Question: which of the 15 crystals that contain gallium reaches a Debye temperature of 309.1 K, within 10.0 K? It is answered by calculating one candidate at a time with SevenNet-0 in SevenNet. For all candidates, the mean atomic mass is given below:

| candidate | structure | mean atomic mass (u) |
|---|---|---|
| YAl4Ga4InN10 | Pm | 37 |
| GaFeCo2 | Cmmm | 61 |
| Ga2CuAgSe4 | I-4 | 78 |
| HfZn3Ga3 | R-3m | 83 |
| GaB3As4 | Pmm2 | 50 |
| Al2GaInO6 | R32 | 33 |
| Sc2GaInO6 | Cm | 37 |
| Sc8AlGaN10 | P-1 | 30 |
| GaAlAs2 | R3m | 62 |
| AlGaIn3P5 | C222_1 | 60 |
| AlGaCdS4 | I-4 | 48 |
| Li3AlGa2S6 | C2/m | 32 |
| ScAlGaInSe6 | R3 | 73 |
| ScAlGaInS6 | R3 | 45 |
| Ga3InSb2P2 | R3m | 79 |

Since earlier results for crystals that contain gallium mostly pair a higher mean atomic mass with a lower Debye temperature, this trend directs the search.

First comes Al2GaInO6. Its Debye temperature is 570.4 K. Too high. Next is GaAlAs2, chosen for its higher mean atomic mass of 62 u, and it gives 305.4 K. That matches the target of 309.1 K, and the search stops after two runs.